### A crystal with a set band gap, sought among crystals that contain indium

Target: a band gap of 0.93 eV, within 0.04 eV, among 12 crystals that contain indium. Each candidate is calculated in turn with PBEsol+D3 in GPAW.

Listed below is the mean atomic mass of each candidate, known beforehand.

\begin{tabular}{lrr}
\hline
candidate & structure & mean atomic mass (u) \\
\hline
InO & I4/mmm & 65.41 \\
ZnIn2S4 & spinel & 60.47 \\
AlGaInP3 & P3m1 & 50.74 \\
GaInAsP & P3m1 & 72.61 \\
GaIn3H12 & R-3m & 26.64 \\
LaInN2 & P4/mmm & 70.44 \\
Ga3InSe4 & P3m1 & 79.98 \\
GaInS2 & P-3m1 & 62.17 \\
AlIn2Sb2P & I-4m2 & 88.52 \\
InTe & C2/m & 121.21 \\
InP & rock salt & 72.90 \\
InAlN2 & Pmn2\_1 & 42.45 \\
\hline
\end{tabular}

Earlier results for crystals that contain indium show that those with a higher mean atomic mass mostly have a smaller band gap. This was used to guide the choice.

1. A first calculation, for InAlN2, gives 1.08 eV.
2. To bring the result down, AlGaInP3 is calculated next, with a higher mean atomic mass of 50.74 u. It gives 0.92 eV.

The target of 0.93 eV is met by this crystal. The search is complete after two runs.